# Adjusting biaxial strain in the (110) plane to reach a target mean nearest-neighbour distance in ZrSO (P4/nmm)

Target for this search: a mean nearest-neighbour distance of 2.3259 Å for ZrSO (P4/nmm), within 0.0030 Å, set by choosing the biaxial strain in the (110) plane. The runs are done with r2SCAN in the unnamed code. At present, the calculations can be carried out at -3.6, -2.4, -1.2 and 0 % only.

A first run at 0 % comes out at 2.3807 Å. The value so far is too high. Because stretching a crystal usually moves its atoms apart, the next run uses −2.4 %, which gives 2.3433 Å. A straight line through the last two runs reaches the target at about −3.5 %. The nearest available setting is −3.6 %, which gives 2.3260 Å. Being within the tolerance, this result concludes the search.